We determine, with PBE+D3(BJ) calculations in VASP, the biaxial strain in the (0001) plane that brings the density of GaIn3Se2S2 (R3m) to 5.06 g/cm³ within 0.01 g/cm³. Calculations are available only at -1.5, -1, -0.5 and 0 %.

We start at 0 %, which gives 4.99 g/cm³.

Given that stretching a crystal usually lowers its density and that the present value is too low, the next run uses -0.5 %. Its result is 5.03 g/cm³.

Drawing a straight line through the last two results gives about -0.87 % for the target. We use -1 %, the nearest available setting, and obtain 5.06 g/cm³.

The result lies within the tolerance, so the search stops here.

Below, the runs described in this section are listed in the order of execution.

| strain (%) | density (g/cm³) |
|---|---|
| 0 | 4.99 |
| -0.5 | 5.03 |
| -1 | 5.06 |